We search 13 crystals that contain ruthenium for a volume per atom of 10.5 Å³, within 0.1 Å³, calculating one candidate at a time with PBE in VASP.

We start with what we have, the mean atomic mass of every candidate:

| candidate | mean atomic mass (u) |
|---|---|
| Ru3Mo (P-6m2) | 100 |
| TiRuO3 (R3c) | 39 |
| ScTaRu2Si2 (Pmn2_1) | 81 |
| BaRu2PbO6 (Imm2) | 64 |
| Ru2MoSi6 (Immm) | 52 |
| RuRe (WC type) | 144 |
| IrRu2WO8 (P2/m) | 59 |
| Ru2Si (P6_3/mmc) | 77 |
| VCoRuSi6 (I4mm) | 42 |
| V9Ni2Ru2Ge (I4/mcm) | 61 |
| TiRuBi2O6 (Pmm2) | 66 |
| V10Pd4Ru (P4_2/mnm) | 69 |
| IrRu3O8 (P2/m) | 52 |

For crystals that contain ruthenium, earlier results tell us something useful: when the mean atomic mass is higher, the volume per atom is mostly larger too. So we let the mean atomic mass steer the search.

1. We try ScTaRu2Si2 first and find 15.4 Å³.
2. Since we're above the target, we try TiRuO3, with its lower mean atomic mass of 39 u. It gives 10.4 Å³.

That is the one we want, so we stop the search after two runs.